### Solution sheet: bulk modulus of crystals that contain molybdenum

We look for a crystal with a bulk modulus of 219 GPa, allowing 6 GPa. There are 9 candidates, all crystals that contain molybdenum. The calculations use r2SCAN in the unnamed plane-wave code, one candidate at a time. The table below gives the volume per atom for each candidate. The values come from earlier calculations.

| candidate | volume per atom (Å³) |
|---|---|
| Nb2RuMo (P4/mmm) | 16.2 |
| WMoC (R3m) | 12.4 |
| Nb2Mo3 (R-3m) | 16.5 |
| AlRu2Mo (Heusler) | 14.0 |
| VMoSiGe3 (Cm) | 14.3 |
| TaMo3N4 (P-6m2) | 10.2 |
| Ti2RuMo (P4/mmm) | 15.0 |
| WMoC (Pmn2_1) | 12.4 |
| CsScWMoO8 (P3m1) | 20.0 |

Earlier results for crystals that contain molybdenum help here. In these, the bulk modulus is mostly lower when the volume per atom is larger.

Start with WMoC (R3m). The result is 316 GPa. The value is too high. A larger volume per atom should help, so we try Nb2RuMo (16.2 Å³). It gives 238 GPa. From the last two results, a straight line points to a volume per atom near 17.1 Å³. Nb2Mo3 is nearest among the rest, at 16.5 Å³. It gives 232 GPa. Above the target. The next candidate, CsScWMoO8, has a larger volume per atom of 20.0 Å³. It gives 30 GPa. Result: no crystal found. The runs so far and the search rule place the volume per atom between 16.5 Å³ and 20.0 Å³. No untried candidate lies in that range. The closest value came from Nb2Mo3, with 232 GPa.